Memo: electron affinity requirement and candidate selection among films that contain phosphorus

Using GPAW with WC, 11 films that contain phosphorus are screened one at a time for an electron affinity of 4.309 eV, within 0.050 eV. Relaxation of the crystal structures had been carried out with PBEsol beforehand.

Earlier calculations give the band gap for every candidate, as listed below.

```
candidate        crystal structure                    film  band gap (eV)
Li3AgPCl(11-20)                R3m                  14.2 Å           1.50
Ga4AsPN2(11-20)                  –   7 Å, P at the surface           0.65
GaIn2P3(010)                  Imm2                   6.1 Å           0.52
Ga3As2P(100)                Pmn2_1                   5.9 Å           0.22
Na3PS4(001)                      –  14 Å, S at the surface           2.37
AlIn3P4(11-20)                P3m1                  10.2 Å           1.47
Ga3SbAsP(010)                 Imm2                   4.1 Å           0.91
Ga2InP3(010)                  Imm2                  17.7 Å           0.79
BP(10-10)                 wurtzite                   5.5 Å           0.95
Al2GaP3(100)                  Imm2                   3.9 Å           2.10
GaIn2As2P(010)                  Cm                   8.3 Å           1.22
```

As earlier results for films that contain phosphorus show, a larger band gap usually means a smaller electron affinity. Candidates are chosen with this in mind.

Starting with Li3AgPCl(11-20) gives an electron affinity of 2.817 eV. The value is below target. A smaller band gap should help, so Ga3As2P(100) (band gap 0.22 eV) was run next and gives 4.927 eV. The next choice follows a straight line through the last two results, which reaches the target at a band gap near 0.59 eV. Nearest remaining is Ga4AsPN2(11-20) (0.65 eV), with 4.443 eV. From the last two results, a linear estimate calls for a band gap of roughly 0.77 eV. Next is Ga2InP3(010), with 0.79 eV, returning 4.474 eV. Against expectation, Ga2InP3(010) lands further from the target. Band gap alone does not decide the outcome, and the search goes on. With the result too high, the search moves to BP(10-10), whose band gap is 0.95 eV, a larger value. It yields 4.341 eV. This is the crystal the search was looking for, so it ends here.